# Comparing films with (10-10) faces against a target work function

Which of 9 films with (10-10) faces has a work function of 4.541 eV, within 0.050 eV? The work function is calculated for one candidate at a time, with AM05 in SIESTA. For each candidate, the mean nearest-neighbour distance is already available from earlier calculations.

```
candidate         crystal structure                     film  mean nearest-neighbour distance (Å)
CrPdSb2(10-10)                    –   7 Å, Sb at the surface                                2.689
Zn3SeO2(10-10)                    –   8 Å, Se at the surface                                2.030
NiCuSb2(10-10)                P-3m1                   14.0 Å                                2.534
CrPdSiSb(10-10)                   –   7 Å, Si at the surface                                2.524
Mn2Fe4Ni3(10-10)                  –  10 Å, Mn at the surface                                2.414
CrPdSbAs(10-10)                   –   7 Å, As at the surface                                2.575
Zr2BC(10-10)                   R-3m                    4.8 Å                                2.149
PtTe2(10-10)              CdI2 type                   10.5 Å                                2.671
Fe4Ni3Ru2(10-10)                  –  10 Å, Ru at the surface                                2.399
```

Earlier results indicate that, for films with (10-10) faces, the work function is mostly larger where the mean nearest-neighbour distance is larger. The choice of candidates follows this pattern. Calculating Zn3SeO2(10-10) first gives a work function of 4.073 eV. Too low. A larger mean nearest-neighbour distance should help, so Zr2BC(10-10) (2.149 Å) comes next and yields 2.920 eV. For Zr2BC(10-10), the result moved away from the target. This shows that the mean nearest-neighbour distance is not the whole story. The search goes on from here. To bring the value up, the search moves to a larger mean nearest-neighbour distance. With 2.689 Å, CrPdSb2(10-10) is chosen, and it gives 4.533 eV. That matches the target of 4.541 eV, so this is the crystal that was sought.